Here I looked for the biaxial strain in the (10-10) plane that gives K2PdC2 (P-3m1) a volume per atom of 24.38 Å³, allowing a deviation of 0.03 Å³. All runs used PBE in CP2K. Since the calculations can only be done at -2.25, -1.5, -0.75 and 0 %, the question really comes down to which of these settings gets closest.

A first run at 0 % gives 24.82 Å³.

The current result is too high, and stretching a crystal usually gives it more volume. Putting those two together, the next setting to try was -1.5 %. It gave 24.40 Å³. That is within the tolerance, so the search stops here.